The question: at which strain along [110] under uniaxial stress does the mean nearest-neighbour distance of BAs (zinc blende) reach 2.048 Å, within 0.001 Å? Calculations with PBEsol in GPAW 26.7.0 answer it. Only the settings -2.25, -1.5, -0.75 and 0 % are open to us.

The starting point is 0 %. There the value is 2.067 Å.

At this point the value is too high. A known fact helps here: stretching a crystal usually moves its atoms apart. It points the search toward -1.5 %. The value for -1.5 % is 2.054 Å.

Draw a straight line through the last two results. It meets the target near -2.19 %. We run the nearest setting, -2.25 %, and get 2.047 Å.

The target was 2.048 Å. This result lies within the tolerance, so we stop after three runs.